Using Quantum ESPRESSO with r2SCAN, we search for the pressure at which the minimum direct gap of SrO (rock salt) equals 3.79 eV to within 0.01 eV. All structures had first been relaxed with PBEsol, and the calculations were then done on those structures. Only the following settings can be computed: 0, 4, 8, 12 and 16 GPa.

Our starting point is 0 GPa. There the result is 3.90 eV. Too high at the first, end-of-range setting. That leaves settings on one side only. The next, 4 GPa, gives 3.85 eV. By a linear estimate through the last two runs, the target lies near 8.8 GPa. The run at 8 GPa, the nearest available setting, gives 3.79 eV. This value is close enough to the target, so the search is finished.